**Finding a crystal with the wanted electron affinity among films that contain aluminium**

Our target is an electron affinity of 3.7 eV, within 0.1 eV, among 11 films that contain aluminium. The electron affinity is calculated one crystal at a time with HSE06@PBE in GPAW. For the structures, we relied on a prior relaxation with PBEsol.

From earlier calculations we already know the band gap of each candidate:

```
candidate        crystal structure    film  band gap (eV)
Al2InAs3(11-20)               P3m1   6.2 Å            1.0
Al3Sb2P(100)                  Imm2   6.3 Å            0.6
AlGaS3(010)                     Cm   7.2 Å            2.5
Al4GaP5(100)                  Imm2   7.7 Å            2.1
AlGa2P3(100)                  Imm2   7.7 Å            2.0
AlIn2N3(100)                Cmc2_1  10.2 Å            1.9
Al2BAs3(11-20)                P3m1   9.5 Å            1.1
Al2B3P5(010)                    Cm   6.8 Å            1.5
KAlTe2(101)                 I4/mcm   5.3 Å            3.0
Al3AsP2(010)                  Imm2  17.6 Å            1.6
GaAlN2(11-20)                  R3m   6.3 Å            3.3
```

We can use a trend from earlier results. For films that contain aluminium, the electron affinity is mostly smaller where the band gap is larger.

First up is AlGa2P3(100), with an electron affinity of 4.0 eV.

Since the result is above the target, we pick AlGaS3(010), with a larger band gap of 2.5 eV. Result: 3.7 eV.

This crystal meets the target, and we stop after two runs.